Among 8 crystals of two elements, which one has a maximum zone-centre phonon frequency without LO shift of 277.27 cm⁻¹, within 3.00 cm⁻¹? Calculations with HSE12s in the unnamed plane-wave code check one candidate at a time. Earlier calculations give the volume per atom of each candidate. The table lists them.

| candidate | structure | volume per atom (Å³) |
|---|---|---|
| CoMo | CsCl type | 13.58 |
| Zn2Si | antifluorite | 17.36 |
| Ta3In | P4/mmm | 18.69 |
| Rh7Sn | Fm-3m | 14.04 |
| TiAl3 | Cu3Au type | 15.44 |
| FeNi3 | Cu3Au type | 11.53 |
| CoW | CsCl type | 13.66 |
| BaGe2 | CdI2 type | 27.81 |

Earlier results for crystals of two elements help here. In these, the maximum zone-centre phonon frequency without LO shift is mostly lower when the volume per atom is larger.

We begin with FeNi3 and get 305.07 cm⁻¹.

The result is above the target. We pick a crystal with a larger volume per atom. This is Rh7Sn, at 14.04 Å³. It gives 262.23 cm⁻¹.

Draw a straight line through the last two results. It meets the target at a volume per atom of about 13.16 Å³. So we try CoMo, whose volume per atom is 13.58 Å³. It gives 271.46 cm⁻¹.

Step back over the results. The rule and the values so far bound the volume per atom from 11.53 Å³ to 13.58 Å³. No untried candidate fits inside these bounds. Best value reached: 271.46 cm⁻¹, for CoMo. Runs made in total: three runs.